Which of 11 crystals that contain chlorine has a mean nearest-neighbour distance of 3.06 Å within 0.04 Å? Mean nearest-neighbour distance is calculated one candidate at a time with PET-OMat-S+D3(BJ) in UPET. Known mean atomic mass of each candidate:

```
candidate     structure  mean atomic mass (u)
KCl           rock salt                 37.27
Cs2AgBiCl6        Fm-3m                 79.54
Cs2LaAgCl6        Fm-3m                 72.53
Li4BrCl3          Pm-3m                 26.75
AlClO              Pmmn                 26.14
Cu2GeCl6            R-3                 45.82
Cs3La3Si2Cl4         Cc                 84.45
LuScCl6              R3                 54.08
Cs2YAgCl6        P4/mmm                 67.53
CsNaPb2Cl6       P4/mmm                 78.30
Be4IBr6Cl            Pm                 56.49
```

In earlier results for crystals that contain chlorine, mean atomic masses and mean nearest-neighbour distances mostly rise together: a higher mean atomic mass usually means a larger mean nearest-neighbour distance. This guides the choice.

Candidate 1 is AlClO, with a mean nearest-neighbour distance of 2.01 Å. Since the result falls short, the next pick has a higher mean atomic mass: Cs2AgBiCl6 at 79.54 u, yielding 2.92 Å. Below the target, so a higher mean atomic mass is tried next. Cs3La3Si2Cl4, at 84.45 u, gives 3.04 Å. Close enough to 3.06 Å, so this is the crystal sought.